Reaching a set electron affinity in PbI2 (P6_3mc) by varying the number of layers

Goal: find the number of layers at which PbI2 (P6_3mc) has an electron affinity of 3.989 eV (±0.006 eV). All runs used PBEsol+D3(BJ) in GPAW. The structures were relaxed with PBE+D3(BJ) beforehand. Runs are only available at 1, 2, 3 and 4 layers.

A first run at 2 layers gives 3.929 eV. That falls short, and the direction isn't clear from one run. At 4 layers I get 3.985 eV. That meets the target of 3.989 eV within the tolerance, so no further runs are needed.